The biaxial strain in the (001) plane giving a volume per atom of 32.5 Å³ ± 0.1 Å³ for AlGaIn2Sb4 (P-4m2) is sought. Runs are made with MACE-MPA-0 in MACE 0.3.16. Only the settings -1.2, 0, +1.2 and +2.4 % are available for calculation.

The search begins at 0 %, which gives 32.8 Å³. Because stretching a crystal usually gives it more volume, and the value obtained so far is too high, the search was moved to −1.2 %. This run gave 32.5 Å³. This falls within the tolerance, so no further settings were tried.